Goal of this workflow: a band gap of 4.17 eV (within 0.01 eV) for Sc2Si2O7 (C2/m), reached by adjusting the biaxial strain in the (001) plane. Each run is a PBE calculation in VASP 6.6.1. You can choose from -2, -1, 0, +1 and +2 %. Other settings cannot be run.

To begin, we calculate at −1 %. The result is 4.33 eV.

This is too high. To find out which way the value moves, we make a second run at 0 % and get 4.29 eV.

Drawing a straight line through the last two points puts the target near +3.0 %. We run at +2 %, the closest setting we can use, and get 4.18 eV.

This meets the target within the tolerance. The search took three runs in total.